At which biaxial strain in the (0001) plane does the volume per atom of Mg2GeO4 (P-3m1) reach 11.17 Å³, within 0.02 Å³? You answer this with PBE calculations in VASP 6.6.1. For this task, you pick your runs from -1, -0.5, 0, +0.5 and +1 % and from nothing else.

A first calculation at 0 % gives 11.36 Å³. The current value is too high. From physics we know that stretching a crystal usually gives it more volume, so -0.5 % is the sensible next choice. It yields 11.27 Å³. A linear estimate from the last two runs points to about -1.06 %. You take the closest setting, -1 %, and get 11.18 Å³. This lies within the tolerance, so the search stops.